The goal is a mean nearest-neighbour distance of 1.932 Å for GaN (wurtzite), within 0.001 Å. We look for the shear strain between [1-100] and [11-20] that gives it. The runs use PBEsol+D4 in the unnamed code. There are runs at 0, +2.25, +4.5 and +6.75 %. Those are the only settings we can use.

The first run is at 0 %. It gives 1.935 Å. With the extreme setting yielding an excessive value in the first run, the remaining candidates all lie on a single side. The subsequent calculation at +2.25 % returns 1.931 Å. That is close enough to the target. The search took two runs. If we interpolate between the runs, we get about +1.69 % for exactly 1.932 Å.